Which of 12 crystals of space group Amm2 has a band gap of 0.439 eV within 0.100 eV? To answer this, the band gap was calculated candidate by candidate using WC in Quantum ESPRESSO. Atomic positions and cell parameters were taken from earlier relaxations with PBE. Known values of the mean atomic mass for the candidates are as follows.

| candidate | mean atomic mass (u) |
|---|---|
| BaCaLi2Zn2 | 53.7 |
| KLaZr2O6 | 45.6 |
| RbLaZr2O6 | 50.3 |
| CsLaZr2O6 | 55.0 |
| Ba2TiPbO6 | 62.6 |
| NaZr2BiO6 | 51.0 |
| BaSrZr2O6 | 50.3 |
| Ta2Co3Mo3 | 103.3 |
| Al4As3P | 45.5 |
| NaYZr2O6 | 39.0 |
| BaCaMg2Zn2 | 59.5 |
| Nb2Co3Mo3 | 81.3 |

Earlier results for crystals of space group Amm2 show that those with a higher mean atomic mass mostly have a smaller band gap. This trend guided the choice of candidates. The first candidate is Al4As3P, with a band gap of 1.209 eV. To lower the result, a candidate with a higher mean atomic mass was selected: CsLaZr2O6, with 55.0 u. It gives 3.059 eV. Against the rule of thumb, CsLaZr2O6 lies further from the target. Other factors than the mean atomic mass evidently matter. The search continues. To lower the result, a candidate with a higher mean atomic mass was selected: Nb2Co3Mo3, with 81.3 u. It gives 0.000 eV. The value lies below the target. Ba2TiPbO6, whose mean atomic mass is lower at 62.6 u, was calculated next and gives 0.508 eV. This crystal meets the criterion, and the search stops here.